Which of 10 films with (110) faces has an ionisation energy of 4.76 eV within 0.07 eV is determined by r2SCAN calculations in GPAW, one candidate at a time. Earlier calculations provide the mean nearest-neighbour distances below for the candidates.

| candidate | crystal structure | film | mean nearest-neighbour distance (Å) |
|---|---|---|---|
| Li2Se(110) | antifluorite | 17.0 Å | 2.57 |
| LiGaSe2(110) | I-42d | 4.2 Å | 2.47 |
| BP(110) | zinc blende | 20.8 Å | 1.95 |
| Ga2GeS(110) | I-42d | 4.0 Å | 2.37 |
| SrCaPCl(110) | P4/mmm | 12.1 Å | 2.88 |
| ZnS(110) | zinc blende | 9.5 Å | 2.28 |
| BN(110) | zinc blende | 5.1 Å | 1.48 |
| AlAs(110) | zinc blende | 8.1 Å | 2.43 |
| GaP(110) | zinc blende | 11.7 Å | 2.35 |
| AlP(110) | zinc blende | 3.9 Å | 2.28 |

The choice is guided by earlier results for films with (110) faces: where the mean nearest-neighbour distance is larger, the ionisation energy is mostly lower.

The search begins with BN(110), at 6.72 eV. The result is too high. Next is GaP(110), whose mean nearest-neighbour distance is larger (2.35 Å), giving 5.60 eV. To lower the result, Li2Se(110) is chosen for its larger mean nearest-neighbour distance of 2.57 Å. It gives 5.49 eV. The value is above the target. A candidate with a larger mean nearest-neighbour distance, SrCaPCl(110) at 2.88 Å, gives 3.50 eV. Of the values computed in four runs, the one for Li2Se(110) (5.49 eV) came closest. By those results and the search rule, the wanted crystal should have a mean nearest-neighbour distance between 2.57 Å and 2.88 Å. No untried candidate falls there, so the search ends without a result.